Aim: find the thickness of a hydrogen-capped film with (0001) faces at which C (P6_3/mmc) has a minimum direct gap of 3.45 eV (tolerance 0.03 eV). Method: r2SCAN, run in VASP. Possible settings for the runs: 4.1, 8.3, 12.4 and 16.5 Å only.

Run 1, at 12.4 Å, gives 2.97 eV. Result below target, direction not yet known. A further run at 8.3 Å gives 3.11 eV. The change was in the right direction but too small. Continued to 4.1 Å, which gives 3.44 eV. This is close enough to 3.45 eV, so the search ends here, after three runs.